### Density of HfSe2 (CdI2 type) as a function of biaxial strain in the (0001) plane

Problem: at which biaxial strain in the (0001) plane does the density of HfSe2 (CdI2 type) reach 7.656 g/cm³, within 0.020 g/cm³? Calculations with CHGNet 0.3.0+D3(BJ) in the chgnet package answer this. Only the following settings are available for calculation: -3, -1.5, 0, +1.5 and +3 %.

A first calculation at 0 % returns 7.798 g/cm³. The value so far is too high. Since stretching a crystal usually lowers its density, the next run uses +3 %. It gives 7.523 g/cm³. A straight line through the last two runs reaches the target at about +1.5 %. The nearest available setting is +1.5 %, which gives 7.658 g/cm³. The result lies within the tolerance, and the search stops here, after three runs.

The complete sequence of runs is given in the following table.

```
strain (%)  density (g/cm³)
0                     7.798
3                     7.523
1.5                   7.658
```